## Search among crystals that contain bismuth for a specified bulk modulus

The aim of this search is to identify, among 9 crystals that contain bismuth, one whose bulk modulus equals 109 GPa to within 6 GPa. Each candidate was calculated individually with MACE 0.3.16 at the MACE-MPA-0 level. Each candidate's mean nearest-neighbour distance is already known from earlier calculations, and the values are tabulated as follows.

```
candidate              mean nearest-neighbour distance (Å)
AlGaBi2 (P3m1)                                       2.773
ScNiBi (half-Heusler)                                2.712
LaScFeBiO6 (R3)                                      2.115
Al3B3Bi2SbAs3 (Cm)                                   2.254
TiRu2BiO6 (R3)                                       2.040
LuAl2BiO6 (P4/mmm)                                   2.007
Mn2Rh2Bi3Sb (Pm)                                     2.737
AgAuBi8 (C222)                                       3.021
BiSb6As (R3m)                                        2.866
```

Among crystals that contain bismuth, a larger mean nearest-neighbour distance has in earlier results mostly gone with a lower bulk modulus. The selection of candidates was guided accordingly.

1. We began with ScNiBi, obtaining a bulk modulus of 96 GPa.
2. The value lies below the target. The next candidate, Al3B3Bi2SbAs3, has a smaller mean nearest-neighbour distance of 2.254 Å and yields 68 GPa.
3. The calculation for Al3B3Bi2SbAs3 runs counter to the rule of thumb, indicating that factors other than the mean nearest-neighbour distance also play a role. Being below the target, this result points to a smaller mean nearest-neighbour distance. LuAl2BiO6, with 2.007 Å, was therefore calculated next and gives 190 GPa.
4. Joining the last two points by a straight line suggests a mean nearest-neighbour distance of roughly 2.171 Å. We therefore calculated LaScFeBiO6 (2.115 Å), the closest of those left, obtaining 111 GPa.

The search thus ends with this crystal, whose value agrees with the target of 109 GPa within the tolerance.